### A target formation energy among crystals of space group C2/c

Using GPAW with r2SCAN, formation energy is calculated candidate by candidate to find which of 12 crystals of space group C2/c reaches -2.8176 eV/atom within 0.1000 eV/atom. The mean atomic mass of each candidate is already known and listed below.

| candidate | mean atomic mass (u) |
|---|---|
| Al2Ge2O7 | 28.3 |
| Na3BSe3 | 45.2 |
| TiTaNbN3 | 60.6 |
| Ti3CN2 | 30.6 |
| MgZnSi2O6 | 24.2 |
| HfZn3AlGa2 | 77.3 |
| MgTi2ZnO6 | 28.1 |
| Hf4CN3 | 96.0 |
| BaCuAgO2 | 68.1 |
| AlCuAg2 | 76.6 |
| LuScSi2O7 | 35.3 |
| Al2Si2O7 | 20.2 |

Guided by earlier results for crystals of space group C2/c, in which a higher mean atomic mass mostly accompanies a higher formation energy, the search picks candidates accordingly.

The first candidate, Ti3CN2, gives a formation energy of -1.6615 eV/atom.

A lower mean atomic mass is needed, and Al2Si2O7 (20.2 u) is calculated next, returning -3.0858 eV/atom.

A straight line through the last two results puts the target at a mean atomic mass of about 22.2 u. Closest among those left is MgZnSi2O6 (24.2 u), which gives -2.7204 eV/atom.

This crystal is the one sought, and the search ends after three runs.